I searched 11 crystals of space group I-42d for a mean nearest-neighbour distance of 2.376 Å, allowing 0.020 Å either way, calculating one candidate at a time with PBE+D3(BJ) in SIESTA. I already had the mean atomic mass of each candidate. The list follows.

| candidate | mean atomic mass (u) |
|---|---|
| AlAgSe2 | 73.20 |
| SiS2 | 30.74 |
| ZnSnP2 | 61.51 |
| AlAgTe2 | 97.51 |
| ZnGeAs2 | 71.96 |
| AlCuSe2 | 62.12 |
| AgGaS2 | 60.43 |
| MgZnO2 | 30.42 |
| AlAgS2 | 49.74 |
| SnS2 | 60.94 |
| CaGeN2 | 35.18 |

Earlier results show that, among crystals of space group I-42d, a higher mean atomic mass mostly goes with a larger mean nearest-neighbour distance. This guided which candidate I tried next. The search began with MgZnO2, which gave a mean nearest-neighbour distance of 1.962 Å. The result was below the target, so the next run was ZnGeAs2, with its higher mean atomic mass of 71.96 u. It gave 2.471 Å. The last two results place the target at a mean atomic mass of about 64.21 u on a straight line. Nearest among the remaining crystals is AlCuSe2 (62.12 u), which gave 2.419 Å. A straight line through the last two results puts the target at a mean atomic mass of about 53.98 u. Of the candidates left, AlAgS2 comes nearest with 49.74 u, and it gave 2.337 Å. A linear estimate from the last two results points to a mean atomic mass of about 55.63 u. Among those left, AgGaS2 with 60.43 u comes closest, and its result was 2.364 Å. Since this result is within the tolerance, I stopped here. This is the crystal the search was for.